LDA calculations in GPAW are used to identify, among 11 crystals of space group Pnnm, a crystal whose density equals 5.336 g/cm³ within 0.200 g/cm³. One candidate is calculated at a time.

The following table gives the mean atomic mass of each candidate, which is known in advance.

```
candidate  mean atomic mass (u)
FeS2                      39.99
MnCrTe2                   90.53
OsP2                      84.06
CrB4                      19.05
FeSe2                     71.26
OsSe2                    116.06
FeAs2                     68.56
OsAs2                    113.36
Co2C                      43.29
OsSb2                    144.58
FeP2                      39.26
```

For crystals of space group Pnnm, it is known from earlier results that the density is mostly higher where the mean atomic mass is higher. This relation is applied when candidates are chosen.

A value of 11.600 g/cm³ is obtained for OsSb2, the first candidate.

As the result is too high, Co2C is calculated next, its mean atomic mass of 43.29 u being lower. It yields 8.335 g/cm³.

A lower mean atomic mass is sought next because the value is too high, and CrB4, with a mean atomic mass of 19.05 u, gives 4.485 g/cm³.

Taking a straight line through the preceding two results, a mean atomic mass near 24.41 u is predicted. Among the remaining crystals, FeP2 (39.26 u) is nearest and yields 5.381 g/cm³.

With this value, the target of 5.336 g/cm³ is reached, and this crystal was taken as the answer after four runs.